**Picking a crystal by its formation energy from crystals with the spinel structure that contain sulfur**

Using PET-OMat-S in UPET 0.3.1, I calculate the formation energy of 12 crystals with the spinel structure that contain sulfur one by one until one comes to −0.723 eV/atom, within 0.030 eV/atom. Here is the mean nearest-neighbour distance of each candidate, as known from previous calculations.

| candidate | mean nearest-neighbour distance (Å) |
|---|---|
| Mn2NiS4 | 2.2192 |
| Ti2CuS4 | 2.3093 |
| Sc2CdS4 | 2.5608 |
| MnCr2S4 | 2.3963 |
| Mn2ZnS4 | 2.3345 |
| CaCo2S4 | 2.3563 |
| Co2NiS4 | 2.1950 |
| ZnIn2S4 | 2.4722 |
| ZnCr2S4 | 2.3717 |
| Cr2NiS4 | 2.2458 |
| CuRh2S4 | 2.3186 |
| MgCo2S4 | 2.3035 |

To pick candidates, I rely on what earlier results show for crystals with the spinel structure that contain sulfur: those with a larger mean nearest-neighbour distance mostly have a lower formation energy.

Starting with Co2NiS4, I find −0.468 eV/atom.

The result is above the target. I therefore choose MgCo2S4, with a larger mean nearest-neighbour distance of 2.3035 Å, and get −0.637 eV/atom.

The last two results, joined by a straight line, point to a mean nearest-neighbour distance of about 2.3587 Å. I pick CaCo2S4, the nearest remaining candidate with 2.3563 Å, which gives −0.691 eV/atom.

By a straight line through the two latest results, the target should lie at a mean nearest-neighbour distance near 2.3876 Å. The remaining crystal closest to this is MnCr2S4 (2.3963 Å). Its result is −0.714 eV/atom.

It matches the target of −0.723 eV/atom within the tolerance, so this is the crystal I was looking for.